Biaxial strain in the (001) plane needed to reach a target density for Cs2LiIrC6N6 (Fm-3m)

For Cs2LiIrC6N6 (Fm-3m), runs with PBEsol in VASP 6.6.1 search for the biaxial strain in the (001) plane that brings the density to 3.21 g/cm³, within 0.01 g/cm³. Runs are possible only at 0, +1.2, +2.4 and +3.6 %.

First run: +2.4 %, giving 3.27 g/cm³. The value so far is too high. Since stretching a crystal usually lowers its density, the next run moves to +3.6 %, which gives 3.21 g/cm³. The target of 3.21 g/cm³ is met within the tolerance, and the search is complete after two runs.